Tuning of CaPtB2O6 (R-3) toward a target volume per atom by means of the biaxial strain in the (10-10) plane

The question addressed here is which biaxial strain in the (10-10) plane yields a volume per atom of 11.179 Å³ for CaPtB2O6 (R-3), within 0.010 Å³. It is answered by SevenNet-l3i5 calculations in SevenNet 0.13.0. The set of settings for which runs are possible is limited to 0, +0.5, +1 and +1.5 %.

The search is started at 0 %, which yields 11.047 Å³. The last value was found to be too low. This points to the side of +1 %, because stretching a crystal usually gives it more volume, and a value of 11.177 Å³ was obtained with that setting. The target value, 11.179 Å³, is thus reached within the tolerance, and the search was stopped.